Calculations with PET-OMAD-S in UPET locate the biaxial strain in the (10-10) plane that brings the mean nearest-neighbour distance of In4As3N (R3m) to 2.4420 Å, within 0.0010 Å. Results are available solely for -2.4, -1.2, 0, +1.2 and +2.4 %.

The search starts at −2.4 %, with 2.4302 Å. The value so far is too low. Since stretching a crystal usually moves its atoms apart, the next run uses 0 %, which gives 2.4553 Å. A linear estimate places the target at about −1.3 %. The run at the nearest setting, −1.2 %, yields 2.4424 Å. The result matches the target of 2.4420 Å within the tolerance, so the search ends after three runs.

The runs described above are listed below in the order performed.

```
strain (%)  mean nearest-neighbour distance (Å)
−2.4                                     2.4302
0                                        2.4553
−1.2                                     2.4424
```